## Finding the pressure that gives In2CuAu4Sn (Pmm2) a chosen volume per atom

For In2CuAu4Sn (Pmm2), the question is which pressure gives a volume per atom of 19.1 Å³ within 0.1 Å³. It is answered with r2SCAN calculations, run in VASP. Calculations can be run only at the settings 0, 4, 8, 12 and 16 GPa, so the answer has to be taken from among these values.

At 16 GPa, the first run yields 17.4 Å³.

It is known that pressure lowers the volume per atom. As the value obtained so far is too low, the search moves to 8 GPa, and the result there is 18.5 Å³.

The last two results, joined by a straight line, reach the target at about 3.6 GPa. A run at 4 GPa, the nearest setting, gives 19.1 Å³.

Since this falls within the tolerance, the search is complete after three runs.

Below, the same runs are summarized in a single table, ordered as they were carried out.

```json
[
  {"pressure (GPa)": 16, "volume per atom (Å³)": 17.4},
  {"pressure (GPa)": 8, "volume per atom (Å³)": 18.5},
  {"pressure (GPa)": 4, "volume per atom (Å³)": 19.1}
]
```